## A crystal with the wanted Debye temperature among crystals that contain oxygen

Here is how I searched 9 crystals that contain oxygen for a Debye temperature of 349.63 K, within 5.00 K. The runs used MACE-MPA-0 in MACE 0.3.16, one candidate at a time. The table lists the mean atomic mass of each candidate. These values were known beforehand.

| candidate | structure | mean atomic mass (u) |
|---|---|---|
| ScInBi2O6 | R-3 | 67.4 |
| GaInCu2O4 | P2/m | 47.0 |
| MgZn3Cd4O8 | P1 | 49.9 |
| SrAsNO2 | P4/mmm | 41.7 |
| GaIn2BiO6 | R3 | 60.4 |
| Ga2CO | P-6m2 | 41.9 |
| GdV2BiO8 | I-4m2 | 49.7 |
| In2Si3O9 | P6_3/mcm | 32.7 |
| EuTiSO2 | P4/mmm | 52.8 |

Among crystals that contain oxygen, a higher mean atomic mass mostly goes with a lower Debye temperature. That guides the choice here. I started with GaInCu2O4, which gave 393.50 K. That is too high, so I picked a crystal with a higher mean atomic mass: EuTiSO2, at 52.8 u. It gave 470.45 K. EuTiSO2 went the wrong way, despite the rule of thumb. Mean atomic mass clearly isn't the whole story. The search continued. We are above the target, so a crystal with a higher mean atomic mass comes next. For ScInBi2O6, with 67.4 u, the value is 350.63 K. This one fits, so I stopped here.